Adjustment of biaxial strain in the (0001) plane to reach a set volume per atom for Al3AsP2 (P3m1)

The aim was to find the biaxial strain in the (0001) plane at which the volume per atom of Al3AsP2 (P3m1) reached 20.95 Å³, within 0.06 Å³. This was determined by calculations with PW91 in ABINIT. The available settings were limited to -3.6, -2.4, -1.2 and 0 %, and no runs were made at other values.

At -3.6 %, the starting point, the result was 20.56 Å³. The value so far was too low. Since stretching a crystal usually gives it more volume, the next run used -1.2 %, which gave 21.33 Å³.

A linear estimate from the last two runs gave about -2.4 %, and the calculation was therefore made at -2.4 %, the nearest setting, yielding 20.94 Å³. The result lay within the tolerance around the target of 20.95 Å³, so no further run was made.